My aim in this section is to find the biaxial strain in the (0001) plane at which NiTe (NiAs type) attains a minimum optical phonon frequency of 87.4 cm⁻¹, to within 0.8 cm⁻¹. The calculations were done with PBEsol, using GPAW 26.7.0. The available data are limited to the settings -0.5, 0, +0.5 and +1 %.

The first run, at 0 %, gives 99.1 cm⁻¹.

Being above the target, this result calls for a second run to establish the direction. At +0.5 % I obtain 93.5 cm⁻¹.

On a linear estimate from the last two runs, the target lies at about +1.04 %. The next run was therefore at +1 %, which is as close as the settings allow, and it gives 87.7 cm⁻¹.

The result falls within the tolerance, and three runs were enough to reach it.